The aim here is to find at which pressure the lattice parameter c of GeTe (R3m) comes to 10.070 Å, within 0.020 Å. I answer this with PBEsol calculations in VASP. Calculations can be carried out only at the following settings: 0, 1.5, 3 and 4.5 GPa.

My first run used 0 GPa and gave a value of 10.467 Å.

Given that pressure usually shortens the lattice parameters, and that the value so far was too high, the appropriate next setting was 3 GPa. At this setting I found 10.180 Å.

From a linear estimate through the last two points, the target should lie at roughly 4.1 GPa. I chose 4.5 GPa as the nearest available setting, which gave 10.077 Å.

The result agrees with the target within the tolerance, and the search was complete after three runs.